### A crystal with the wanted density among crystals that contain indium

Goal: find which of 11 crystals that contain indium has a density of 4.73 g/cm³, within 0.08 g/cm³. We calculate the density one candidate at a time with rVV10 in the unnamed plane-wave code.

The mean atomic mass is already known for every candidate:

```
candidate    structure  mean atomic mass (u)
In2NCl            P3m1                  69.8
InSbS             C2/m                  89.5
In8WSe6S          P3m1                 100.5
AlIn3Se4            P1                  85.9
In2Bi2Te3S3         Pm                 112.7
InGeBi3Se7        P3m1                 113.9
InB3As2N2         Pmm2                  40.6
InGeSbS4           R3m                  62.5
InSe             P-6m2                  96.9
Ga3In3Sb2N4       P3m1                  71.1
InS              P-6m2                  73.4
```

Earlier results for crystals that contain indium show that those with a higher mean atomic mass mostly have a higher density. This guides the choice of candidates.

1. We start with InGeSbS4 and get 4.41 g/cm³.
2. Too low. We pick Ga3In3Sb2N4 with a higher mean atomic mass of 71.1 u and obtain 6.29 g/cm³.
3. From the last two results, a straight line places the target at a mean atomic mass of about 64.0 u. In2NCl, with 69.8 u, lies closest and yields 4.78 g/cm³.

This is the crystal we want, and the search ends.